**Strain along [0001] under uniaxial stress and the uniaxial stress of Si5Ge3SnC3 (P3m1)**

I wanted to know at which strain along [0001] under uniaxial stress the uniaxial stress of Si5Ge3SnC3 (P3m1) reaches -1.85 GPa, within 0.20 GPa. I answered this with calculations using GFN1-xTB in tblite. Calculations are possible at -1, -0.5, +0.5 and +1 % only, and at no other setting.

My first run was at +1 %, and the result is 1.82 GPa.

The current value is too high. From physics, more stretching needs more tensile stress. The next setting is therefore -0.5 %, and there the value is -0.92 GPa.

Taking the last two runs and joining them by a straight line gives about -1.01 % for the target. Running -1 %, the closest available, gives -1.83 GPa.

This is within the tolerance, so I ended the search here.

The runs described above are listed below in chronological order.

| strain (%) | uniaxial stress (GPa) |
|---|---|
| 1 | 1.82 |
| -0.5 | -0.92 |
| -1 | -1.83 |